This search covers 13 films with (010) faces. The goal is an ionisation energy of 6.15 eV, within 0.10 eV. Candidates are calculated one at a time with PBEsol in Quantum ESPRESSO.

Previous calculations provide the band gap for all candidates. They are listed in the following table.

```
candidate,crystal structure,film,band gap (eV)
HfTiO4(010),P2_12_12,5.1 Å,3.04
ScAl5N6(010),C2/m,13.2 Å,0.89
Ge4TeSeS2(010),Cm,5.9 Å,0.58
YScInN3(010),Imm2,9.4 Å,1.20
Mg4CdO5(010),Immm,8.7 Å,2.19
AlGaInN3(010),Cm,9.8 Å,1.24
Ti2N2O(010),Cc,5.1 Å,1.75
TaInO4(010),P2/c,5.8 Å,2.86
Sr2Si(010),Pnma,10.2 Å,0.16
MgZn2Te2Se(010),Imm2,8.6 Å,1.50
AlGa3As3P(010),Cm,7.9 Å,0.99
B4PN3(010),Cm,6.5 Å,0.77
Al3GaIn2As3P3(010),Cm,18.2 Å,1.01
```

Among films with (010) faces, a larger band gap mostly goes with a higher ionisation energy. This is known from earlier results. It guides the choice of candidates.

First comes Sr2Si(010). The calculated ionisation energy is 2.67 eV. The last result is too low. We therefore try TaInO4(010), whose band gap of 2.86 eV is larger. This gives 7.19 eV. By a straight line through the last two results, we need a band gap of about 2.24 eV. Mg4CdO5(010) has 2.19 eV, the nearest value left. Its result is 5.03 eV. Look at the range of band gap that the search points to. It runs from 2.19 eV to 2.86 eV. This range follows from the results so far and from the rule that guided the search. None of the remaining candidates lies in it. Of all crystals tried in the three runs, TaInO4(010) came nearest, at 7.19 eV. So the search ends without finding the wanted crystal.